We want the biaxial strain in the (001) plane at which IrRu3O8 (C2/m) has a strain normal to the plane of -0.93 %, give or take 0.20 %. I used BLYP in SIESTA to find it. Any run would have to use one of -1.5, -0.75, +0.75 and +1.5 %.

At -1.5 %, the first result is 2.06 %. The current value is too high. The relevant fact here is that a crystal that is stretched in a plane usually gets thinner across it. Following it, the next setting is -0.75 %. That run gives 1.04 %.

A linear estimate through the last two runs points to about +0.70 %. +0.75 % is the nearest setting available, and it gives -1.04 %. That result meets the target within the tolerance. No further runs are needed.